**Which biaxial strain in the (0001) plane gives V2GaC (P6_3/mmc) the wanted density**

For V2GaC (P6_3/mmc), the biaxial strain in the (0001) plane that gives a density of 6.544 g/cm³, within 0.020 g/cm³, is sought here with HSE06 in the unnamed code. Calculations can be carried out only at the following settings: -1, 0, +1 and +2 %.

Starting at 0 %, the result is 6.579 g/cm³.
Because stretching a crystal usually lowers its density, a value that is too high indicates which side to search next. The choice is +2 %, giving 6.420 g/cm³.
Since the results at 0 % and +2 % bracket the target, +1 % is tried next and gives 6.493 g/cm³.
The search ends without a match. Settings 0 % and +1 % are neighbours, and their results bracket the target of 6.544 g/cm³, yet both fall outside the tolerance. Of the two, 0 % comes closest at 6.579 g/cm³. Linear interpolation places the target at about +0.4 %.